For SrZrPd2Bi2 (R3m), which strain along [1-100] under uniaxial stress gives a uniaxial stress of -0.8 GPa within 0.1 GPa? Calculations with PBEsol in GPAW 26.7.0 answer this. We can run at -1, -0.5, +0.5 and +1 % and at no other setting.

Start at -0.5 %. Result: -0.5 GPa.

The value so far is too high. Since more stretching needs more tensile stress, the next setting is -1 %. It gives -0.9 GPa. That meets the target of -0.8 GPa within the tolerance. No further runs are needed.